At which share of In replaced by Ga does the band gap of Sc2AlIn3N6 (C2/m) come to 2.743 eV, within 0.005 eV? This was answered with r2SCAN+rVV10 calculations in VASP 6.6.1. The crystal structures had been relaxed with LDA before these calculations. Runs were possible only at 0, 33.3, 66.7 and 100 %.

The first run, at 100 %, gave 2.579 eV. The search opened at an extreme setting. The value there was under the target, so the next run moved inward to 33.3 %, which yielded 2.744 eV.

As this lay within the tolerance, the search stopped here, having used two runs. Between the runs, 2.743 eV itself corresponded to about 33.7 %, by interpolation.